To find which of 10 crystals that contain oxygen has an effective electron mass of 1.450 mₑ within 0.030 mₑ, I calculated the candidates one by one with AM05 in SIESTA. Earlier calculations provide the band gap for each candidate, as listed in the following table.

```
candidate  structure  band gap (eV)
Zn4CdO5        I-4m2          0.500
Mg4ZnCdO6      P-3m1          2.227
ZrHfO4         P-4m2          4.162
KLaTi2O6       I-42m          1.898
MgZn4O5        I-4m2          1.244
MgTiBi2O6         R3          2.557
ScBO3           R-3c          4.261
BaTiO3          Amm2          2.138
RbIO4          F-43m          1.978
Nb2O5           Pmmn          2.018
```

To choose among the candidates, I relied on earlier results for crystals that contain oxygen: in these, the effective electron mass is mostly larger where the band gap is larger.

For the first candidate, ZrHfO4, the calculation gives 0.809 mₑ. The value is below the target. Moving to a larger band gap, I calculated ScBO3, whose band gap is 4.261 eV, and found 1.429 mₑ. The search therefore ends here, with this crystal as the one sought.